At which pressure does the lattice parameter c of Al3GaO6 (R3) reach 12.89 Å, within 0.01 Å? This is determined by calculations with PET-OMAD-S+D3(BJ) in UPET. No settings other than 0, 4, 8 and 12 GPa were considered in the calculations.

At 0 GPa, the first run yields 13.05 Å. The next run used 8 GPa, which gave 12.89 Å. This setting was chosen on the side indicated by physics, since pressure usually shortens the lattice parameters and the preceding value was too high. This value lies within the tolerance, so the search was concluded after two runs.